**Finding the biaxial strain in the (010) plane that gives WMo3S8 (Imm2) a chosen volume per atom**

Here we search for the biaxial strain in the (010) plane that brings the volume per atom of WMo3S8 (Imm2) to 18.055 Å³, to within 0.060 Å³. Each trial is a calculation with rev-vdW-DF2 in Quantum ESPRESSO. Only -2, -1, 0, +1 and +2 % are available as settings for the runs, and any answer must be chosen from among them.

Our first calculation, at 0 %, yields 17.926 Å³. Because the current value is too low, we need to push it the other way. Here a basic physical fact helps: stretching a crystal usually gives it more volume. Following it, we choose +2 % and obtain 18.490 Å³. The target is bracketed by the runs at 0 % and +2 %. A run at +1 %, between them, gives 18.206 Å³. The search stops at this point because the target 18.055 Å³ falls between the results of the neighbouring settings 0 % and +1 %, and both lie outside the tolerance. The closer one is 0 %, giving 17.926 Å³. Interpolating along a straight line between the two results places the target at about +0.5 %.